At which biaxial strain in the (0001) plane does the minimum direct gap of Sc4Al3N7 (R-3m) reach 1.77 eV, within 0.02 eV? Calculations with r2SCAN in VASP 6.6.1 should answer this. Calculations can be done at -2, -1, 0, +1 and +2 % and at no other setting.

The search begins at 0 %, with a result of 1.96 eV. The value is above the target. To see which way the setting acts, we try -1 % and get 1.87 eV. A linear estimate from the last two points puts the target near -2.1 %. We run the closest available setting, -2 %, and get 1.77 eV. Good enough. The search is finished.